At which biaxial strain in the (100) plane does the density of Si3GeO8 (C2) reach 2.59 g/cm³, within 0.01 g/cm³? We answer this with MACE-MPA-0 calculations in MACE 0.3.16. The choice of settings is limited to -2.4, -1.6, -0.8 and 0 %.

Starting at 0 % gives 2.51 g/cm³. It is known that stretching a crystal usually lowers its density. The value so far is too low, so the next run uses -0.8 %, with a result of 2.55 g/cm³.

The linear estimate from the last two runs is about -1.60 %. We use the closest setting, -1.6 %, and get 2.59 g/cm³. The value is close enough to the target, so the search ends after three runs.